At what biaxial strain in the (001) plane does the volume per atom of FeCo6Pt7 (P4/mmm) reach 12.849 Å³, within 0.004 Å³? We answer this with EAM calculations in LAMMPS. Runs are limited to -1.5, -1, -0.5 and 0 %, and no intermediate settings are available.

The initial calculation at 0 % yields 12.871 Å³. So far the value is too high. It is known that stretching a crystal usually gives it more volume. The search therefore moves to −0.5 %, which gives 12.846 Å³. This lies within the tolerance, and the search is complete after two runs in total. An interpolation between the runs places the exact value of 12.849 Å³ at about −0.440 %.